The aim is to find the strain along [001] under uniaxial stress at which the mean nearest-neighbour distance of VRh3 (Cu3Au type) equals 2.644 Å to within 0.001 Å. Calculations were performed with PBEsol in GPAW. Calculations are available only at 0, +0.8, +1.6 and +2.4 %.

At 0 %, the first calculation yields 2.662 Å. A value that is too high at the very end of the range leaves only the settings on one side to be tried, and the search accordingly moved to +0.8 %, where the result was 2.656 Å.

Drawing a straight line through the last two points places the target at about +2.40 %. The run at +2.4 %, the nearest available setting, gives 2.644 Å. The result agrees with the target of 2.644 Å within the tolerance, so no further runs were made.

The runs described above are listed below in the order in which they were performed.

```
strain (%)  mean nearest-neighbour distance (Å)
0                                         2.662
0.8                                       2.656
2.4                                       2.644
```